Which of 13 crystals of three elements has a band gap of 6.08 eV, within 0.20 eV? Band gap is calculated for one candidate at a time with HSE06 in VASP 6.6.1. Crystal structures were relaxed with PBEsol before these calculations.

The candidates and their known mean atomic mass:

| candidate | structure | mean atomic mass (u) |
|---|---|---|
| ScGaN2 | Cm | 36 |
| Ti2SiO6 | C222 | 24 |
| Mg3ZnS4 | R-3m | 33 |
| Hg2TeS | R3m | 140 |
| BaSr3O4 | Pm-3m | 58 |
| LaMoP3 | Ama2 | 66 |
| Zr3GeO8 | P-4m2 | 40 |
| TiMnS4 | P2_1/c | 39 |
| Ge2SiN4 | R3m | 33 |
| In6WO12 | R-3 | 56 |
| Hg4TeSe3 | P3m1 | 146 |
| NaBO2 | P2_1/c | 16 |
| Al3GaSb4 | R3m | 80 |

Among crystals of three elements, a higher mean atomic mass has mostly gone with a smaller band gap in earlier results, and the search uses this. Mg3ZnS4 is calculated first. Result: 2.82 eV. Below target. A candidate with a lower mean atomic mass is taken: NaBO2, mean atomic mass = 16 u, giving 5.96 eV. The crystal sought has been found, after two runs.